Locating the strain along [110] under uniaxial stress at which Li2LuCl5 (I4/m) attains a target minimum direct gap

At what strain along [110] under uniaxial stress does Li2LuCl5 (I4/m) attain a minimum direct gap of 4.59 eV, to within 0.01 eV? Calculations with LDA in GPAW are used to answer this. Within this study, a crystal can be evaluated at -2.25, -1.5, -0.75 and 0 % only.

The initial setting is 0 %. This gives 4.68 eV.

The first run lay at the limit of the available settings, and its value is too high. Of the settings left, -1.5 % is taken next. The result is 4.62 eV.

A linear estimate from the last two runs places the target near -2.25 %. The closest setting available is -2.25 %, which yields 4.59 eV.

This is within the tolerance around the target, and no further runs are needed. The search required three runs in total.

For reference, all runs discussed so far are collected below, in chronological order.

| strain (%) | minimum direct gap (eV) |
|---|---|
| 0 | 4.68 |
| -1.5 | 4.62 |
| -2.25 | 4.59 |